# Selecting crystals of four elements by band gap

Target: a band gap of 1.5 eV (within 0.1 eV) among 11 crystals of four elements. Candidates are calculated one at a time with HSE06@PBE using GPAW. The geometries were relaxed with PBEsol prior to these calculations.

Each candidate with its known mean atomic mass:

```
candidate     structure  mean atomic mass (u)
Cs2Ge2Br3Cl3      P-4m2                  75.7
Sr2HfSnO6        P4/mbm                  56.8
RbYSeO             Pmm2                  67.3
Li2Ga2S3O            Pc                  33.2
ZrSi2GeO8           I-4                  29.0
La4SeSO4           P2/m                  73.1
AlGaAsP          Pmc2_1                  50.7
Ba3BPO3        P6_3/mmc                  62.7
CsKHfF6            P3m1                  51.6
LaY5Nb2O14         C2/m                  45.1
ZnCdTeSe            R3m                  96.1
```

Among crystals of four elements, a higher mean atomic mass has mostly gone with a smaller band gap in earlier results. The choice of the next candidate relies on this, within crystals of four elements only. The first candidate is AlGaAsP, with a band gap of 1.8 eV. The next candidate, CsKHfF6, has a higher mean atomic mass of 51.6 u and gives 9.5 eV. The result for CsKHfF6 moved away from the target, against the rule of thumb, so the mean atomic mass is not all that counts. The search continues. The next candidate, ZnCdTeSe, has a higher mean atomic mass of 96.1 u and gives 1.5 eV. The search stops here, since this crystal meets the target. Total: three runs.